The task is to find, among 9 crystals that contain aluminium, a crystal with an electronic permittivity of 6.3, give or take 0.2. We compute the candidates one by one with PBEsol in the unnamed code. Earlier calculations give the band gap of each candidate. They are listed below.

| candidate | structure | band gap (eV) |
|---|---|---|
| AlAs | wurtzite | 1.62 |
| Al2Ga2InP5 | Imm2 | 1.32 |
| LiAlTe2 | I-42d | 2.25 |
| Sc3AlInN5 | R3m | 0.84 |
| Al2Ga2SnO8 | C2/m | 2.89 |
| CaAlNO | Pmc2_1 | 1.85 |
| Sc2AlIn2N5 | Cm | 1.83 |
| Be2AlCuS4 | I-42m | 2.20 |
| Al3As2P | P3m1 | 1.27 |

Earlier results show a trend for crystals that contain aluminium. A larger band gap usually comes with a lower electronic permittivity. We choose candidates with this in mind.

We start with Sc3AlInN5, which gives 9.0. Too high. Next is AlAs, whose band gap is larger, at 1.62 eV. The result is 9.5. AlAs does not follow the rule of thumb and lands further off. The band gap is not the whole story. We go on. Since the result is too high, the next candidate has a larger band gap: LiAlTe2, at 2.25 eV, giving 6.3. That is the crystal we were after. The search ends.